**Selecting by band gap among crystals that contain zinc**

I sought, among 8 crystals that contain zinc, a crystal with a band gap of 0.739 eV within 0.070 eV. The band gap was computed with PBE in GPAW 26.7.0, one candidate at a time. The following table summarises the mean nearest-neighbour distance of each candidate, taken from calculations carried out earlier.

```
candidate,structure,mean nearest-neighbour distance (Å)
ZnGeTe2,R-3m,2.92
ZnSiS3,R3c,2.30
Zn3Te2S,P-3m1,2.73
Mn2ZnPd,P4/mmm,2.66
Zn4SeS3,Cm,2.37
Sc2ZnPb,P4/mmm,2.99
Zn5PbSe3S3,P3m1,2.45
ZnS,P4_2/mnm,2.33
```

For crystals that contain zinc, previous results indicate that the band gap is mostly smaller when the mean nearest-neighbour distance is larger. This tells me which candidate to take next.

For Zn4SeS3, the first candidate, I obtain 1.664 eV.

Since the value exceeds the target, the next candidate should have a larger mean nearest-neighbour distance. I chose Mn2ZnPd (2.66 Å) and obtained 0.000 eV.

A linear estimate from the last two results places the target near a mean nearest-neighbour distance of 2.53 Å. The closest remaining candidate is Zn5PbSe3S3 (2.45 Å), which gives 0.758 eV.

This is the crystal I was looking for, so the search ends here, after three runs.